### Search over strain along [010] under uniaxial stress for a target density in Mg4HfSiO8 (C2/m)

For Mg4HfSiO8 (C2/m), we look for the strain along [010] under uniaxial stress that gives a density of 4.91 g/cm³ within 0.01 g/cm³, using SCAN calculations in VASP 6.6.1. Runs are possible only at -2, -1, 0, +1 and +2 %, and the search therefore stays within this set.

Starting at +2 %, we find 4.82 g/cm³. The current value is too low. Since stretching a crystal usually lowers its density, the search moves to +1 %, which gives 4.84 g/cm³. Drawing a straight line through the last two results, we expect the target at about -2.5 %. The run at -2 %, the nearest setting, yields 4.91 g/cm³. With this result inside the tolerance around the target of 4.91 g/cm³, the search concludes after three runs.